**A screen of films that contain sodium by electron affinity**

Calculations with PBEsol, run in GPAW 26.7.0, are made one candidate at a time to find which of 14 films that contain sodium reaches an electron affinity of 4.2 eV, within 0.1 eV. The band gap of each candidate is known from earlier calculations and is listed below.

| candidate | crystal structure | film | band gap (eV) |
|---|---|---|---|
| NaSnN(11-20) | P6_3mc | 10.0 Å | 0.727 |
| Na2O(111) | antifluorite | 19.2 Å | 1.711 |
| NaAgH2F4(010) | C2/m | 8.8 Å | 2.661 |
| Na5Br2Cl3(100) | C2/m | 4.5 Å | 4.667 |
| NaH(001) | rock salt | 16.8 Å | 3.258 |
| NaGaTe2(101) | I4/mcm | 15.5 Å | 0.671 |
| NaLiS2(010) | C2/m | 11.4 Å | 1.048 |
| Na2MgCl4(100) | Pbam | 13.7 Å | 3.997 |
| Na2HF(110) | P4/mmm | 4.7 Å | 3.888 |
| NaMgAs(001) | P4/nmm | 14.2 Å | 1.008 |
| NaLaCd4P4(100) | P2/m | 7.0 Å | 0.991 |
| Na2CdSnTe4(100) | I-42m | 12.3 Å | 0.809 |
| NaF(001) | rock salt | 13.9 Å | 5.798 |
| KNaTe(001) | Pnma | 9.2 Å | 1.855 |

The choice here is guided by earlier results for films that contain sodium: a larger band gap mostly comes with a smaller electron affinity.

1. We start with NaAgH2F4(010), which gives 3.1 eV.
2. Since the value is too low, we turn to NaLiS2(010), with a smaller band gap of 1.048 eV. The result is 3.7 eV.
3. Too low. A smaller band gap should help, so NaGaTe2(101) (0.671 eV) comes next and yields 4.2 eV.

The result is close enough to 4.2 eV, so this crystal is the one the search was looking for.